At what share of Ga replaced by Al does the entropy at 298 K of GaAs (zinc blende) come to 32.23 J/(K·mol of atoms), within 0.30 J/(K·mol of atoms)? Calculations with PET-OMAD-S in UPET answer this. The available settings are limited to 0, 25, 50, 75 and 100 %.

Starting at 50 %, the result is 30.98 J/(K·mol of atoms).
The result falls short of the target, but one point alone gives no direction. A second run at 100 % yields 28.09 J/(K·mol of atoms).
The last two runs, joined by a straight line, put the target at roughly 28 %. At 25 %, the closest setting to that, the result is 32.40 J/(K·mol of atoms).
This lies within the tolerance around the target of 32.23 J/(K·mol of atoms), and the search stops after three runs.